Searching crystals of two elements for a target minimum direct gap

Among 12 crystals of two elements, which one comes to a minimum direct gap of 2.5 eV, within 0.2 eV? To find out, PBE calculations are run in CP2K, one crystal at a time. Before these calculations, the structures had been relaxed with PBEsol.

Below, the candidates are listed with their known mean atomic masses.

```
candidate  structure  mean atomic mass (u)
Si3Ge           Pmm2                  39.2
Si5Ge           P3m1                  35.5
CO2             Ima2                  14.7
SiGe9            R3m                  68.2
MnF2          rutile                  31.0
Si7Sn          P-4m2                  39.4
NaCl       rock salt                  29.2
SiGe3             Cm                  61.5
GeSe2          I-42d                  76.9
FeF2          rutile                  31.3
SiS2           I-42d                  30.7
SiSe2         P6_222                  62.0
```

Earlier results for crystals of two elements show that those with a higher mean atomic mass mostly have a smaller minimum direct gap. This guides the choice of the next candidate. The first candidate is SiS2, with a minimum direct gap of 3.3 eV. That is above the target, so the next candidate has a higher mean atomic mass: Si7Sn, at 39.4 u. It gives 0.5 eV. From the last two results, a straight line meets the target at a mean atomic mass of roughly 33.2 u. Among those left, FeF2 is nearest with 31.3 u, and its result is 0.6 eV. The value falls short, so the next choice is MnF2, with a lower mean atomic mass of 31.0 u. It comes out at 2.4 eV. Since this lies within the tolerance, the search ends with this crystal.